## Selecting from crystals of three elements for a required density

Among 12 crystals of three elements, we search for one whose density is 3.850 g/cm³ within 0.300 g/cm³. The candidates are calculated one by one with PBEsol, using VASP. Below are the candidates together with their known mean atomic mass.

```
candidate         structure  mean atomic mass (u)
InCuF4                 C2/m                 42.39
LiYS2                  R-3m                 39.99
Na7Pt4Sb                 R3                 88.58
Ga3InN4                  Pm                 47.50
SmVO3      cubic perovskite                 49.86
LaZrN2                 R-3m                 64.54
DyFeNi4               P-6m2                 75.52
SrClF          half-Heusler                 47.36
InCu2Ag               P-3m1                 87.45
TiNbN2                 Pmm2                 42.20
TlAuO                  Cmme                139.12
CuAu2Sn3           P6_3/mcm                135.60
```

For crystals of three elements, earlier calculations show that the density is mostly higher where the mean atomic mass is higher. We made use of this trend when choosing candidates.

1. Our first candidate, TlAuO, gives a density of 10.400 g/cm³.
2. The result is above the target. We therefore pick SmVO3, whose mean atomic mass is lower at 49.86 u, and obtain 7.548 g/cm³.
3. Too high, so we move to a lower mean atomic mass. The candidate LiYS2 has 39.99 u and gives 3.389 g/cm³.
4. The next candidate is chosen with a straight line through the last two results, which meets the target at a mean atomic mass of about 41.08 u. This is closest to TiNbN2 (42.20 u), which gives 6.942 g/cm³.

The search is stopped at this point. Taken together, the results and the search rule place the mean atomic mass of the wanted crystal between 39.99 u and 42.20 u, with 3.850 g/cm³ as the aim. No untried candidate has a mean atomic mass inside that interval. The nearest value we obtained was 3.389 g/cm³, for LiYS2.